We determine the pressure for which the phonon-limited hole mobility at 300 K of LiZnAs (half-Heusler) comes to 286.4 cm²/(V s), within 5.0 cm²/(V s), by a sequence of calculations with r2SCAN in VASP 6.6.1. Mobilities combine HSE06 bands (VASP) with GGA electron–phonon couplings (Quantum ESPRESSO). At settings other than 0, 1.5, 3, 4.5 and 6 GPa, no runs could be done.

The calculation at 0 GPa serves as a starting point and gives 203.8 cm²/(V s). At the outermost setting the first result falls short of the target. The remaining candidates all lie on one side of it, so 1.5 GPa follows, with the result 227.7 cm²/(V s).

Drawing a straight line through the two most recent results gives an estimate of about 5.2 GPa. At the nearest available setting, 4.5 GPa, the value is 283.4 cm²/(V s). With this value the tolerance is met, and the search is complete.